The task is to find which of 13 films that contain lead has an electron affinity of 2.98 eV, within 0.04 eV. The electron affinity is computed with r2SCAN in VASP, one candidate at a time. The structures used here were first relaxed with PBE. The tabulated values were then calculated on those fixed structures. For each candidate we already have the band gap from previous calculations, as listed here:

```
candidate,crystal structure,film,band gap (eV)
Ba2PbO4(001),I4/mmm,20.1 Å,1.5
Na6PbO5(100),I4mm,11.7 Å,0.3
PbSe(001),rock salt,15.5 Å,1.0
Pb3Se2S(11-20),P-3m1,4.3 Å,1.9
GePbO4(010),Cmmm,13.7 Å,0.2
PbS(001),rock salt,12.0 Å,1.7
PbTe(001),rock salt,19.7 Å,1.3
MgPbTeSe(11-20),R3m,8.5 Å,1.9
SnPbO2(11-20),R3m,7.6 Å,1.6
SnPb2SeS2(010),Cm,6.4 Å,0.7
Pb2PF(11-20),R-3m,8.3 Å,0.7
SnPbSe2(11-20),R-3m,8.7 Å,1.1
Pb3TeSeS(11-20),P3m1,6.6 Å,0.9
```

For films that contain lead, previous results indicate that the electron affinity mostly falls as the band gap rises: a larger band gap tends to mean a smaller electron affinity. The choice of candidate follows this trend.

1. Run 1: SnPbO2(11-20), giving 3.20 eV.
2. Since the value is too high, the next choice is PbS(001), whose band gap of 1.7 eV is larger. It yields 2.98 eV.

This is close enough to the target, and the search among the candidates ends here after two runs.